### The lattice parameter a of InN (wurtzite) as a function of share of N replaced by O

At what share of N replaced by O is the lattice parameter a of InN (wurtzite) equal to 3.567 Å, within 0.001 Å? We settle this with PET-MAD-S 1.6 calculations in UPET. Calculations can be done at 0, 5.56, 12.5 and 25 % and at no other settings.

The first run, at 0 %, gives 3.546 Å. We started at the edge of the range and landed too low. From here the search can only go one way, so we try 5.56 %. This gives 3.547 Å. Closer, but short of the target, so the next run is at 25 %, a bit further. Result: 3.567 Å. That is within the tolerance, so the search ends here after three runs.